# Screening crystals of space group I4/mmm that contain bromine to match a target effective electron mass

Which of 13 crystals of space group I4/mmm that contain bromine had an effective electron mass of 0.225 mₑ, within 0.006 mₑ? To find out, we calculated the effective electron mass of one candidate at a time, using PBEsol in VASP.

The band gap of each candidate was already known from earlier calculations. We listed these values in the table below.

| candidate | band gap (eV) |
|---|---|
| Li3IBr2 | 4.316 |
| CsRbIBr | 3.496 |
| Li2SnBr4Cl2 | 1.380 |
| ZnCd2Br4F2 | 1.731 |
| Cs2SnBr2Cl4 | 1.960 |
| CsAuBr3 | 0.360 |
| Cs3Rb2I3Br2 | 3.669 |
| Cd3Br4F2 | 1.711 |
| Cs2AgBiI4Br2 | 0.729 |
| Ag5BrCl4 | 0.415 |
| K2Na2Br2O | 1.137 |
| YBiSbBrO4 | 0.811 |
| Rb2SnBr4Cl2 | 1.340 |

From earlier results we knew that, for crystals of space group I4/mmm that contain bromine, the effective electron mass mostly rose with the band gap. So when we needed a larger effective electron mass, we looked at candidates with a larger band gap.

Our first calculation was for K2Na2Br2O, which gave 0.362 mₑ. Since the value was too high, the next candidate needed a smaller band gap. We took CsAuBr3 (0.360 eV), which gave 0.119 mₑ. We drew a straight line through the last two results. It reached the target at a band gap of about 0.699 eV, so we took Cs2AgBiI4Br2, the closest remaining candidate at 0.729 eV. It gave 0.224 mₑ. Since this matched the target of 0.225 mₑ closely enough, we had found the crystal we wanted.